### Finding the biaxial strain in the (001) plane that gives HfWSi2O8 (Imm2) a wanted volume per atom

We want to find the biaxial strain in the (001) plane at which HfWSi2O8 (Imm2) attains a volume per atom of 9.6 Å³, to within 0.1 Å³. This is done with a series of calculations using PBEsol in VASP 6.6.1. Runs can be made at -1, 0, +1 and +2 %, but not at values in between or beyond these.

Starting at +1 %, we obtain 9.9 Å³. The result up to this point is too high. It is known that stretching a crystal usually gives it more volume, so the setting has to be shifted accordingly, and with 0 % the calculation gives 9.8 Å³. That step was in the right direction but too small, and a run further along at -1 % yields 9.6 Å³. This meets the target of 9.6 Å³ within the tolerance, and so the search is finished.